# Selection of a crystal with a specified density from crystals of space group P-4m2

The question addressed was which of 11 crystals of space group P-4m2 attains a density of 2.746 g/cm³, within 0.200 g/cm³. The density was calculated successively for single candidates, using PBE with VASP 6.6.1. Known values of the mean atomic mass for the candidates are listed as follows.

```
candidate	mean atomic mass (u)
GaSeS2	53.20
Ga4PN3	43.99
Ta2SiO3	73.00
BeSiSb2	70.15
AlGa5As6	68.76
B4Cl	15.74
In2Sb3O	101.82
Li	6.94
ScSi5	30.90
Cd3HgSe4	106.71
Ca2O	32.05
```

Since, for crystals of space group P-4m2, a higher mean atomic mass has mostly been accompanied by a higher density in earlier results, candidates are chosen with this in view.

The calculations began with AlGa5As6, whose density came out as 4.822 g/cm³.

Since the last result was too high, a candidate with a lower mean atomic mass was taken. For Ga4PN3 (43.99 u), 5.320 g/cm³ was obtained.

Contrary to the rule of thumb, the result for Ga4PN3 departed from the target. The mean atomic mass alone is thus insufficient as a guide, and the search was continued. Since the last result was too high, a candidate with a lower mean atomic mass was taken. For B4Cl (15.74 u), 2.608 g/cm³ was obtained.

This crystal meets the tolerance and is recorded as the result of the search, which required three runs.